## Setting the lattice parameter a of NbAl4Mo (P2): a search over pressure

Search over pressure for NbAl4Mo (P2). Goal: lattice parameter a 4.84 Å ± 0.01 Å. Each run uses CHGNet 0.3.0 in the chgnet package. Runs are available only at 0, 2.5, 5, 7.5 and 10 GPa.

First run, at 0 GPa: 4.88 Å.

The result so far is too high, and pressure usually shortens the lattice parameters. This points to 5 GPa, which gives 4.80 Å.

A straight line through the last two runs reaches the target at about 2.5 GPa. The nearest available setting, 2.5 GPa, gives 4.84 Å.

The target is 4.84 Å, and this result is within tolerance. The search ends after three runs.